# Control of volume per atom in SiC (wurtzite) by pressure

We seek the pressure for which the calculated volume per atom of SiC (wurtzite) equals 9.541 Å³ within 0.040 Å³. All runs use PBEsol in Quantum ESPRESSO. Runs can be carried out at 0, 5, 10, 15 and 20 GPa, and at no other setting.

At 0 GPa, the starting point, the result is 10.335 Å³. So far the value is too high. It is known that pressure lowers the volume per atom. The search therefore moves to 5 GPa, with the result 10.115 Å³. The last two results, joined by a straight line, meet the target at about 18.0 GPa. At 20 GPa, the available setting closest to this, the result is 9.566 Å³. This is within the tolerance, so the search ends.